## On finding a specified ionisation energy among films with (100) faces

Among 12 films with (100) faces, we seek a crystal whose ionisation energy equals 5.959 eV to within 0.100 eV. Candidates are calculated one after the other with PBE, using the unnamed code. Values of the mean nearest-neighbour distance are available for every candidate from prior calculations. They are given in the table.

| candidate | crystal structure | film | mean nearest-neighbour distance (Å) |
|---|---|---|---|
| Lu2Si3N4O3(100) | P-42_1m | 11.4 Å | 1.7518 |
| LiSiNO(100) | Pca2_1 | 13.1 Å | 1.7090 |
| GdScO3(100) | Pnma | 8.7 Å | 2.0925 |
| SnO2(100) | rutile | 12.1 Å | 2.0621 |
| BaZrO3(100) | I4/mcm | 9.0 Å | 2.1613 |
| GaCuS2(100) | Pmn2_1 | 3.8 Å | 2.2173 |
| Ta2O5(100) | Cmmm | 3.9 Å | 1.8893 |
| AlGaO3(100) | C2/m | 11.9 Å | 1.8216 |
| ZrSO(100) | P4/nmm | 14.4 Å | 2.3279 |
| Y2ScInN4(100) | I-4m2 | 4.8 Å | 2.2349 |
| In2SbAs(100) | P-4m2 | 20.4 Å | 2.7475 |
| SnPb4S5(100) | I4/mmm | 4.2 Å | 2.7138 |

Within films with (100) faces, those with a larger mean nearest-neighbour distance have in earlier results mostly shown a lower ionisation energy. The next candidate is chosen with this in mind.

1. The first candidate is Y2ScInN4(100), whose ionisation energy comes out as 3.437 eV.
2. This is too low, so a crystal with a smaller mean nearest-neighbour distance is taken next: LiSiNO(100), with a mean nearest-neighbour distance of 1.7090 Å. It gives 5.961 eV.

The crystal thus meets the target of 5.959 eV, and no further candidate is examined.